# Which of the crystals of space group P4/mmm has the wanted transverse speed of sound

Here the question is which of 13 crystals of space group P4/mmm gives a transverse speed of sound of 4.2 km/s. A deviation of 0.1 km/s is allowed. The transverse speed of sound is calculated candidate by candidate, using MACE-MPA-0 in MACE 0.3.16.

The table below shows the volume per atom for each candidate. These values come from earlier calculations.

```
candidate   volume per atom (Å³)
MnCuAg2                    15.96
Ti2FeRu                    13.84
TiNi2W                     13.30
YSc2AlN4                   11.91
CoNiB2                      7.67
TiGa                       15.71
HfAl2GeO6                   9.98
Ge3SnTeSe3                 25.09
CsTlIBr2                   44.17
BaSrCuTeO2                 21.11
Sr2HfNbO6                  13.93
KGdCo2O6                   11.10
CaMnPBr                    23.42
```

For crystals of space group P4/mmm, earlier results link two properties. When the volume per atom is larger, the transverse speed of sound is mostly lower. The search follows this trend.

The search begins with TiGa. The transverse speed of sound is 3.4 km/s. That is too low. So the next crystal should have a smaller volume per atom. The choice is CoNiB2, with a volume per atom of 7.67 Å³. It gives 4.2 km/s. This crystal meets the target of 4.2 km/s. The search is complete.